Searching over biaxial strain in the (0001) plane for a target density in Zn2HgO3 (R3)

At which biaxial strain in the (0001) plane does the density of Zn2HgO3 (R3) come to 7.614 g/cm³, within 0.010 g/cm³? I answered this with vdW-DF-C09 calculations in SIESTA. The available settings are 0, +1.2, +2.4 and +3.6 %. No runs are possible between or beyond these values.

The first run, at 0 %, gave 7.796 g/cm³. The current value is too high. Stretching a crystal usually lowers its density, so I chose +1.2 % as the next setting. It gave 7.703 g/cm³. A linear estimate from the last two runs points to about +2.3 %. I used +2.4 %, the closest available setting, and it gave 7.612 g/cm³. Since this lies within the tolerance, no further runs were needed. The search took three runs in total.